### Pressure needed for a chosen shortest interatomic distance in ZnGeP2 (chalcopyrite)

This entry tracks a search for the pressure that brings the shortest interatomic distance of ZnGeP2 (chalcopyrite) to 2.322 Å, within 0.008 Å, using PBE calculations in the unnamed code. Calculations are available only at the following settings: -2, -1, 0, 0.9, 2.1, 4.5, 9, 15, 22.5 and 30 GPa.

Starting from 0 GPa, the first result is 2.360 Å.

The value so far is too high. Since pressure usually brings the atoms closer together, the next setting to try is 0.9 GPa, which gives 2.351 Å.

From the last two runs, a linear estimate places the target at about 3.80 GPa. At 4.5 GPa, the closest available setting, the result is 2.322 Å.

That is close enough to the target of 2.322 Å, and the search ends.